The aim here is to find the pressure at which the volume per atom of CaLaTi2O6 (Fm-3m) comes to 11.48 Å³, within 0.02 Å³. Each step is an r2SCAN calculation run in the unnamed plane-wave code. Calculations are available only at 0, 1.5, 3, 4.5 and 6 GPa, so the answer has to be one of these settings.

At 0 GPa, the starting point, the result is 11.82 Å³. With the value too high, the relevant fact is that pressure lowers the volume per atom. Accordingly the next run uses 3 GPa, giving 11.65 Å³. Fitting a straight line to the last two runs puts the target at about 6.0 GPa. We take 6 GPa, as close as we can get, and find 11.49 Å³. We have thus reached 11.48 Å³ within the tolerance, and the search finishes here.